We are looking for a crystal among 8 crystals that contain indium whose Debye temperature is 416 K to within 7 K. The Debye temperature is calculated for one candidate after another, using PET-OMAD-S in UPET.

The table below gives the known mean atomic mass of each candidate.

| candidate | mean atomic mass (u) |
|---|---|
| InTlAg2I4 (I422) | 130 |
| InTlN2 (Cm) | 87 |
| ZnIn4P4S (R3m) | 68 |
| In4B2Sb3P3 (P3m1) | 78 |
| Al5InAsP5 (R3) | 40 |
| SrIn2H2 (P-3m1) | 64 |
| Ga4In2As3P3 (Cm) | 69 |
| AlGa3In2N6 (Cm) | 46 |

For crystals that contain indium, earlier results show that the mean atomic mass and the Debye temperature mostly move in opposite directions, so that a higher mean atomic mass goes with a lower Debye temperature. We used this trend to pick the next candidate.

We start with ZnIn4P4S. Its Debye temperature is 294 K.

That lies below the target, so we move to Al5InAsP5, which has a lower mean atomic mass of 40 u. The calculation gives 418 K.

This crystal fulfils the target of 416 K. It is the one we were looking for, found after two runs.